Our target is an effective electron mass of 0.302 mₑ, within 0.020 mₑ, among 10 crystals of space group I4mm. Candidates are calculated one at a time with r2SCAN in VASP 6.6.1. For reference, the table below lists the band gap of each candidate, taken from earlier calculations.

\begin{tabular}{lr}
\hline
candidate & band gap (eV) \\
\hline
Ba3HfSnO7 & 3.59 \\
MgPb2Te2Se & 0.65 \\
BaCa2PbBiSbS & 0.65 \\
HfWO5 & 1.95 \\
LaYMgO4 & 3.25 \\
Cs2SnI4BrCl & 0.76 \\
YSc7In4N12 & 0.77 \\
LaMgInO4 & 2.08 \\
Sr3HfTiO7 & 2.29 \\
LaScZnO4 & 0.78 \\
\hline
\end{tabular}

For crystals of space group I4mm, earlier results indicate that the effective electron mass is mostly larger where the band gap is larger. We rely on this when choosing candidates.

The first candidate is Ba3HfSnO7, with an effective electron mass of 0.532 mₑ. To bring the result down, we pick a crystal with a smaller band gap, namely LaMgInO4 (2.08 eV), and obtain 0.323 mₑ. Following a straight line through the previous two results, the target lies at a band gap of about 1.93 eV. We therefore take HfWO5, whose band gap of 1.95 eV is closest among the rest, and obtain 0.483 mₑ. The result for HfWO5 moved away from the target, against the rule of thumb, so the band gap is not all that matters here. We continue the search. Since the value is too high, the next candidate should have a smaller band gap. We chose YSc7In4N12, with 0.77 eV, and found 0.299 mₑ. This meets the target of 0.302 mₑ within the tolerance, so the search ends with this crystal.